Biaxial strain in the (0001) plane and the minimum optical phonon frequency of Al2GaInO6 (R3)

At which biaxial strain in the (0001) plane does the minimum optical phonon frequency of Al2GaInO6 (R3) reach 147.8 cm⁻¹, within 0.5 cm⁻¹? Calculations with PBE in VASP answer this question. At present, runs can be set up at 0, +1, +2 and +3 % only.

With the first setting, 0 %, the value is 154.5 cm⁻¹. A value that is too high, from a first run at an extreme setting, leaves settings on one side only. Next in line was +1 %, which gave 151.2 cm⁻¹. The last two runs, joined by a straight line, point to about +2.0 %. Taking the nearest setting, +2 %, gives 147.9 cm⁻¹. This lies within the tolerance, and the search ends here.